### Searching films with (11-20) faces for a target ionisation energy

Among 11 films with (11-20) faces, we want the one that reaches an ionisation energy of 5.66 eV, within 0.05 eV. We compute the ionisation energy with PBE in GPAW 26.7.0, one crystal after another.

From earlier calculations we already have the band gap of each candidate, and we put them in a table.

<table>
<tr><th>candidate</th><th>crystal structure</th><th>film</th><th>band gap (eV)</th></tr>
<tr><td>MgZnO2(11-20)</td><td>P3m1</td><td>4.9 Å</td><td>2.2</td></tr>
<tr><td>CdTe(11-20)</td><td>wurtzite</td><td>7.0 Å</td><td>1.8</td></tr>
<tr><td>ZnSiP2(11-20)</td><td>P3m1</td><td>7.6 Å</td><td>0.5</td></tr>
<tr><td>SiGe(11-20)</td><td>P3m1</td><td>8.0 Å, H-capped</td><td>1.2</td></tr>
<tr><td>LuY2Ni3Sb3(11-20)</td><td>P3m1</td><td>4.5 Å</td><td>0.3</td></tr>
<tr><td>Cd3Te2Se(11-20)</td><td>P3m1</td><td>9.2 Å</td><td>1.3</td></tr>
<tr><td>SiSn3(11-20)</td><td>R3m</td><td>4.5 Å, H-capped</td><td>1.5</td></tr>
<tr><td>ZnS(11-20)</td><td>wurtzite</td><td>3.8 Å</td><td>3.1</td></tr>
<tr><td>Mg2ZnTe2S(11-20)</td><td>P3m1</td><td>6.5 Å</td><td>2.1</td></tr>
<tr><td>SiGe3(11-20)</td><td>R3m</td><td>8.0 Å, H-capped</td><td>1.1</td></tr>
<tr><td>SiGe3Sn2(11-20)</td><td>P3m1</td><td>4.2 Å, H-capped</td><td>1.6</td></tr>
</table>

For films with (11-20) faces, earlier results tell us something useful: when the band gap is larger, the ionisation energy is mostly higher too. So we let the band gap steer the search.

First up is SiGe3Sn2(11-20). It comes out at 4.98 eV. That lands too low. We choose Mg2ZnTe2S(11-20), which has a larger band gap of 2.1 eV, and get 5.67 eV. That matches what we want, so this crystal is our answer.